# Finding the biaxial strain in the (001) plane that gives AlN (zinc blende) the right density

Calculations with r2SCAN in the unnamed plane-wave code are used to track down the biaxial strain in the (001) plane at which the density of AlN (zinc blende) comes to 3.260 g/cm³, allowing a margin of 0.005 g/cm³. Because runs can only be performed at -1.6, -0.8, 0, +0.8 and +1.6 %, the question comes down to choosing among these settings.

A first calculation at +0.8 % yields 3.239 g/cm³.

It is known that stretching a crystal usually lowers its density. Since the value found so far is too low, the search shifts accordingly to 0 %, where the result is 3.263 g/cm³. The result sits close enough to the target to count as a hit, and the search finishes after two runs.